# Selecting crystals that contain tungsten by their formation energy

Among 10 crystals that contain tungsten, we searched for one with a formation energy of -0.27 eV/atom to within 0.06 eV/atom. Each candidate was calculated in turn with PBE as implemented in VASP 6.6.1.

The following table reports, for each candidate, the volume per atom obtained in earlier calculations.

| candidate | structure | volume per atom (Å³) |
|---|---|---|
| TiW7 | P-4m2 | 16.4 |
| HfW2CN2 | I4/mmm | 11.0 |
| AlFe2W | I4/mmm | 12.6 |
| GaCuW2O8 | P2 | 11.1 |
| NbW6 | C2/m | 16.4 |
| CrW2B2 | Pnnm | 10.7 |
| GaCoW2 | Heusler | 14.3 |
| Hf3W2MoN6 | P3 | 11.7 |
| ReW6Mo | Pmmm | 16.2 |
| KW3 | Fm-3m | 18.0 |

Earlier results for crystals that contain tungsten show that those with a larger volume per atom mostly have a higher formation energy. This trend guides the choice of candidates.

We started with ReW6Mo, which gave 0.11 eV/atom. To lower the result, the next candidate needed a smaller volume per atom. GaCoW2, with 14.3 Å³, gave 0.36 eV/atom. The value for GaCoW2 moved away from the target, which the rule of thumb did not predict. Other factors besides the volume per atom are involved. With the result above the target, we turned to AlFe2W, whose volume per atom of 12.6 Å³ is smaller. It yielded -0.24 eV/atom. It is therefore the crystal that was looked for. The search required three runs.